The question here is at which share of Cd replaced by Zn the density of CdO (rock salt) reaches 7.034 g/cm³, to within 0.060 g/cm³. We answer it with PBE calculations in SIESTA 5.4.2. Keep in mind that the search is limited to the settings 0, 25, 50, 75 and 100 %, because runs can only be carried out at these.

A first run at 50 % returns 7.306 g/cm³.
The value is too high so far. Since one result says nothing about the direction, we try a second setting, 75 %, and obtain 6.995 g/cm³.
That is close enough to the target of 7.034 g/cm³, and no further runs were needed. In total the search took two runs.